The task is to find the biaxial strain in the (0001) plane that brings the density of SnSe2 (CdI2 type) to 5.957 g/cm³, within 0.008 g/cm³. Each run uses PBE+D3(BJ) in GPAW. Only the settings -1.2, 0, +1.2 and +2.4 % are available for this search.

The first run, at -1.2 %, gives 6.082 g/cm³. The value so far is too high. Since stretching a crystal usually lowers its density, the search moves to +1.2 %, which gives 5.957 g/cm³. With this result inside the tolerance, the search concludes after two runs.